For YMn6Ge2Sn4 (P6/mmm), the share of Sn replaced by Si is varied until the Young's modulus is within 1.0 GPa of 199.5 GPa. The runs use MACE-MPA-0 in MACE 0.3.16. No runs can be made at settings other than 25, 50, 75 and 100 %.

A first run at 25 % yields 172.8 GPa. Starting from an extreme setting gave a value that is too low. That leaves settings on one side only, and the next run, with 75 %, gives 191.2 GPa. The last two runs define a straight line that meets the target at about 98 %. Running at the nearest available setting, 100 %, gives 199.7 GPa. The result lies close enough to the target of 199.5 GPa, so no further run is needed.